The aim was to find the biaxial strain in the (001) plane at which the in-plane stress of Be2Cd3Se4S (I-4m2) reached 1.1 GPa, within 0.2 GPa. Calculations with r2SCAN in VASP 6.6.1 were used to answer this. Runs were possible only at the following settings: -3, -1.5, +1.5 and +3 %.

Starting at +3 %, the calculated value was 2.0 GPa. At this point the result was too high. It is known that more stretching needs more tensile stress. The search therefore moved to -1.5 %, which gave -1.2 GPa. Following a straight line through the last two points, the target was expected at about +1.7 %. The next run, at +1.5 %, gave 1.0 GPa. This was within the tolerance of the target, and the search ended after three runs.

The table below lists every run described above, in the order in which it was carried out.

| strain (%) | in-plane stress (GPa) |
|---|---|
| 3 | 2.0 |
| -1.5 | -1.2 |
| 1.5 | 1.0 |